A worked search: the formation energy of crystals that contain sodium

In this example we had 11 crystals that contain sodium and wanted to find one with a formation energy of −1.9364 eV/atom, within 0.0500 eV/atom. We calculated the formation energy with PET-MAD-S 1.6 in UPET, one candidate at a time. The mean nearest-neighbour distance of each candidate was already known from earlier calculations. We listed these values in the table below.

\begin{tabular}{lrr}
\hline
candidate & structure & mean nearest-neighbour distance (Å) \\
\hline
NaAgF2 & P4/mmm & 2.40 \\
NaAuF4 & I4/mcm & 2.02 \\
NaTlF2 & R-3m & 2.46 \\
BaNa4S2I2 & P4/mmm & 2.89 \\
NaAgBr2 & P3m1 & 2.92 \\
Na2Zr3Cl8 & R3m & 2.65 \\
Na2S3 & Cmc2\_1 & 2.42 \\
NaAgBrF & R3m & 2.55 \\
NaSnBr2Cl & P4/mmm & 3.04 \\
Na3YF6 & P2\_1/c & 2.19 \\
CsNaPdI2Br4 & I-4m2 & 2.84 \\
\hline
\end{tabular}

Our choice was guided by earlier results for crystals that contain sodium. In those, a larger mean nearest-neighbour distance had mostly come with a higher formation energy. We started with NaTlF2. Its formation energy was −2.3720 eV/atom. The result was below the target. We therefore picked Na2Zr3Cl8, with a larger mean nearest-neighbour distance of 2.65 Å, and got −1.9079 eV/atom. That was close enough, and we had found the crystal we were after.